**Screening of crystals that contain niobium for a wanted Young's modulus**

Calculations with r2SCAN in the unnamed code are made for one candidate at a time, to find which of 12 crystals that contain niobium has a Young's modulus of 245.0 GPa within 10.0 GPa.

Values of the volume per atom, obtained in earlier calculations, are given for each candidate in the following table.

| candidate | structure | volume per atom (Å³) |
|---|---|---|
| Nb3V3CoRh | R3 | 14.776 |
| TaNbC | P-3m1 | 13.968 |
| NbAu3Se2S2 | Cmm2 | 26.763 |
| Nb3Te4 | P6_3/m | 26.484 |
| Nb2CuRu | P4/mmm | 15.447 |
| NbAlC2 | P-6m2 | 10.740 |
| HfNb2CN2 | P-3m1 | 11.275 |
| NbNiSi | half-Heusler | 14.959 |
| Zr2HfNbN4 | P-6m2 | 11.563 |
| BaNbS3 | P6_3/mmc | 23.722 |
| Rb2TaNbO6 | P4/mmm | 13.153 |
| NbMo | P2_1/m | 16.675 |

For crystals that contain niobium, a larger volume per atom has mostly been found together with a lower Young's modulus. The next candidate is chosen on this basis.

NbAlC2 is calculated first and yields 334.4 GPa.

The value lies above the target. The next candidate, Nb3V3CoRh, has a larger volume per atom (14.776 Å³) and yields 247.2 GPa.

With this result, the search is concluded. This crystal meets the target.